From 12 crystals that contain oxygen, a crystal with a band gap of 2.286 eV, within 0.200 eV, was sought. Each candidate was calculated individually with r2SCAN+D3(BJ) in VASP. All crystal structures had been relaxed with PBE before these calculations. The following table gives the mean atomic mass of each candidate, which was available beforehand.

| candidate | mean atomic mass (u) |
|---|---|
| LaLuAl2O6 (I-42m) | 46.38 |
| SiGe2Sn3O12 (P2) | 40.08 |
| SnO2 (P3_121) | 50.24 |
| MgSiO3 (P2_1/c) | 20.08 |
| Ca2I2O (Cmmm) | 69.99 |
| Mg2SiGeO6 (R3) | 24.53 |
| Bi2SeO2 (I4/mmm) | 105.79 |
| SnO2 (I4_1/amd) | 50.24 |
| MgSnO3 (C2/m) | 38.20 |
| BaSnO3 (cubic perovskite) | 60.81 |
| CuO2 (Fd-3m) | 31.85 |
| GaInSn2O6 (R3) | 51.80 |

The choice was guided by earlier results for crystals that contain oxygen, in which a higher mean atomic mass mostly went with a smaller band gap.

1. A first calculation for GaInSn2O6 yielded a band gap of 1.062 eV.
2. Since the value fell short of the target, the next candidate had a lower mean atomic mass. This was MgSnO3 (38.20 u), which gave 2.537 eV.
3. A linear estimate from the two most recent results put the target near a mean atomic mass of 40.51 u. The closest remaining candidate was SiGe2Sn3O12, with 40.08 u, which yielded 2.930 eV.
4. Contrary to the expected trend, SiGe2Sn3O12 gave a value further from the target, which showed that the mean atomic mass was not the sole factor. The search was continued. Since the value exceeded the target, the next candidate had a higher mean atomic mass. This was SnO2 (P3_121) (50.24 u), which gave 2.307 eV.

With this result, the crystal that was looked for had been found.